The question for AlSb (zinc blende) is this: at which isotropic strain does its pressure come to 2.04 GPa, within 0.40 GPa? Calculations with PBEsol in the unnamed code will tell us. We should keep in mind that runs are possible only at -4.51, -2.18, -1.25, -0.68 and +0.54 %.

The first run, at -0.68 %, gives 1.16 GPa. So far the result is too low. Physics tells us that compressing the lattice raises the pressure, and following that hint we move to -1.25 %, where the value comes out at 2.21 GPa. That falls within the tolerance, so no further runs are needed, and the search is complete after two runs. If we interpolate between the runs, the value of exactly 2.04 GPa corresponds to about -1.158 %.